Tuning the volume per atom of InTlSe2 (I4/mcm) by varying the biaxial strain in the (001) plane

We look for the biaxial strain in the (001) plane that brings the volume per atom of InTlSe2 (I4/mcm) to 26.59 Å³, with a tolerance of 0.04 Å³, using PET-OMAD-S calculations in UPET 0.3.1. Calculations can only be run at the following settings: -0.75, 0, +0.75 and +1.5 %.

The first run, at 0 %, gives 25.99 Å³. The current value is too low, and stretching a crystal usually gives it more volume. This points towards +0.75 %, where the result is 26.28 Å³. From a straight line through the two most recent points, the target lies near +1.55 %. At +1.5 %, the nearest available setting, the result is 26.57 Å³. This is within the tolerance, so the search stops here.